Among 8 crystals of two elements, the workflow seeks one with a density within 0.3 g/cm³ of 11.4 g/cm³, calculating the density with optB86b-vdW in VASP 6.6.1 for one candidate at a time.

The mean atomic mass of each candidate is already known:

```
candidate	mean atomic mass (u)
TiIr7 (Fm-3m)	174
OsMo3 (Pm-3n)	120
FeNi (CsCl type)	57
AlRh7 (Fm-3m)	93
NiSi2 (fluorite)	38
W5Mo3 (P4/mmm)	151
TaAl (WC type)	104
ReGe2 (C2/m)	110
```

Among crystals of two elements, earlier results show that a higher mean atomic mass mostly goes with a higher density. This guides the choice of candidates. TiIr7 comes first and gives 20.1 g/cm³. This is too high, so the next candidate has a lower mean atomic mass: AlRh7, with 93 u. It gives 11.3 g/cm³. This crystal is the match, found after two runs.